The question is at which pressure the mean nearest-neighbour distance of BaSrZr2O6 (Fm-3m) reaches 2.219 Å, within 0.005 Å. Calculations with rigid-ion Morse in LAMMPS 22 Jul 2025 answer it. The available settings are limited to 0, 4, 8 and 16 GPa.

A first calculation at 0 GPa yields 2.262 Å. The current value is too high. From physics, pressure usually brings the atoms closer together. The search therefore moves to 8 GPa. This run gives 2.232 Å. The value moved toward the target without reaching it. The search continues in the same direction at 16 GPa. It yields 2.208 Å. The search ends without a match. The target 2.219 Å falls between the results of the neighbouring settings 8 GPa and 16 GPa. Neither lies within the tolerance. The best of the two is 16 GPa, at 2.208 Å. Interpolating linearly, the target would be reached near 12.3 GPa.